Finding a crystal with a chosen ionisation energy among films with (010) faces

Target: an ionisation energy of 4.49 eV, within 0.10 eV. Candidates: 11 films with (010) faces. I calculate them one by one with PBE, in VASP 6.6.1. Known band gaps of the candidates, from earlier calculations:

```
candidate         crystal structure    film  band gap (eV)
ZnHg2Te3(010)                  Imm2   6.9 Å           0.94
MgZn2CdTe4(010)                  Cm   4.5 Å           2.30
Zn5Te2SeS2(010)                Imm2   8.2 Å           1.42
Ti2N2O(010)                  Cmc2_1  12.1 Å           1.89
TaNbO5(010)                      Cm   7.7 Å           2.48
BiSb3Te3Se3(010)                 Cm   4.2 Å           1.51
Sc3AlInN5(010)                 Imm2   6.8 Å           1.22
BaS2(010)                      C2/c   7.2 Å           1.19
NbAlO4(010)                    Cmmm  13.2 Å           1.67
Na2MnCl4(010)                  Pbam  12.0 Å           2.13
MgZnO2(010)                    C2/m   4.6 Å           0.15
```

Among films with (010) faces, a larger band gap has mostly gone with a higher ionisation energy in earlier results. This guides my choice. Starting with NbAlO4(010): 7.04 eV. The result is above the target, so the next pick has a smaller band gap. That is ZnHg2Te3(010), with 0.94 eV, and it gives 5.05 eV. Too high. Moving to a smaller band gap, the next choice is MgZnO2(010) (0.15 eV), which yields 4.49 eV. That matches 4.49 eV, so the search ends here.